We search 11 crystals of space group P4/mmm for one with a mean nearest-neighbour distance of 2.117 Å to within 0.030 Å, computing each candidate in turn with r2SCAN in the unnamed plane-wave code. The following table gives the known mean atomic mass of every candidate.

| candidate | mean atomic mass (u) |
|---|---|
| In2Pd | 112 |
| Li4SO | 13 |
| TaAl2W | 105 |
| CuPbSe2 | 107 |
| AgIr2W | 169 |
| Ti2Pb2O5 | 66 |
| TiNiSi2 | 41 |
| TaMo | 138 |
| Ba2SrZr3O9 | 52 |
| NbRu | 97 |
| TiTa2Al | 109 |

The choice of the next candidate follows a trend seen in earlier results for crystals of space group P4/mmm: a higher mean atomic mass mostly accompanies a larger mean nearest-neighbour distance.

For AgIr2W, the first candidate, the mean nearest-neighbour distance comes out as 2.712 Å. To lower the result, the search moves to a lower mean atomic mass with Ti2Pb2O5 (66 u), which gives 2.134 Å. This crystal meets the target of 2.117 Å within the tolerance, so the search stops here.